# Finding a target minimum direct gap among crystals of space group R3m

The question was which of 12 crystals of space group R3m had a minimum direct gap of 1.195 eV, within 0.080 eV. We calculated the minimum direct gap one candidate at a time, with r2SCAN in the unnamed code. The table below lists the known mean atomic mass of each candidate.

| candidate | mean atomic mass (u) |
|---|---|
| YSc3GaN5 | 36 |
| Ge2SnN4 | 46 |
| YSc3AlN5 | 32 |
| ZnGaAsS | 61 |
| YSc2In2N5 | 48 |
| Al3Ga2Sb2As3 | 69 |
| AgGaS2 | 60 |
| MgPbTeSe | 110 |
| ScAl2B2N5 | 19 |
| YSc3BN5 | 30 |
| BaMgTi2O6 | 35 |
| MgPb3Te2Se2 | 132 |

We relied on a trend seen in crystals of space group R3m. Where the mean atomic mass was higher, the minimum direct gap was mostly smaller. The next candidate was picked on that basis.

Al3Ga2Sb2As3 was calculated first. The minimum direct gap was 0.346 eV.

The result was below the target. We chose YSc3AlN5, whose mean atomic mass was lower at 32 u. It gave 1.501 eV.

A straight line through the last two results put the target at a mean atomic mass of about 42 u. Of the crystals left, Ge2SnN4 came nearest, with 46 u. It gave 1.459 eV.

The result was above the target. We chose AgGaS2, whose mean atomic mass was higher at 60 u. It gave 1.247 eV.

This was the one. It met the target of 1.195 eV, and the search ended after four runs.